## Finding the biaxial strain in the (0001) plane at which Ga7InP8 (P3m1) reaches a wanted band gap

At which biaxial strain in the (0001) plane does the band gap of Ga7InP8 (P3m1) reach 0.716 eV, within 0.020 eV? We answer this with LDA calculations in Quantum ESPRESSO 7.5. Runs can be performed at 0, +1, +2 and +3 %, but not at any intermediate setting.

At 0 %, the first result is 0.827 eV. A value that is too high at an end setting leaves only one direction open. Moving that way, we try +2 % next and find 0.585 eV. The last two runs suggest, on a straight line, a setting of about +0.9 %. We use +1 % and get 0.704 eV. This lies within the tolerance, which completes the search.

For reference, all of these runs are collected below in the order they were carried out.

```
strain (%)  band gap (eV)
0                   0.827
2                   0.585
1                   0.704
```